The aim here is to find at which biaxial strain in the (0001) plane the volume per atom of Cu3TeSe2 (P3m1) comes to 21.26 Å³, within 0.05 Å³. I answer this with PBEsol calculations in VASP 6.6.1. Calculations can be carried out only at the following settings: 0, +1, +2 and +3 %.

I began at 0 % and obtained 20.33 Å³. The value obtained so far was too low. Since stretching a crystal usually gives it more volume, I chose +2 % as the next setting, which gave 20.92 Å³.

The last two runs, joined by a straight line, point to about +3.2 %. At +3 %, the closest available setting, I obtained 21.23 Å³. The result agrees with the target within the tolerance, and the search was complete after three runs.